### Which biaxial strain in the (001) plane gives ZrHf3O8 (P1) the right in-plane stress

The question here is at which biaxial strain in the (001) plane the in-plane stress of ZrHf3O8 (P1) reaches 6.807 GPa, within 0.700 GPa. We'll answer it with MACE-MPA-0 calculations in MACE. Keep in mind that the choices are -1.5, -0.75, +0.75 and +1.5 %. We can't do a run at any other setting.

We start at +0.75 % and get 3.386 GPa.

So far the result is too low. The physics helps here: more stretching needs more tensile stress. Following that, we pick +1.5 %, which comes out at 6.675 GPa. This result meets the target within the tolerance, and with two runs made, we're finished.